Which biaxial strain in the (0001) plane gives NiSb (NiAs type) an in-plane stress of -0.827 GPa? The tolerance is 0.200 GPa. Runs with PET-OMat-S in UPET 0.3.1 settle this. Only the settings -1.5, -0.75, +0.75 and +1.5 % are available for runs.

The search starts at +1.5 %. The value there is 2.188 GPa. The value so far is too high. It is known that more stretching needs more tensile stress. The next setting is chosen on the side this points to. That setting is +0.75 %. It gives 1.050 GPa. The last two runs define a straight line. It meets the target at about -0.49 %. At -0.75 %, the nearest setting, the value is -0.941 GPa. This is close enough to the target. No further runs are needed.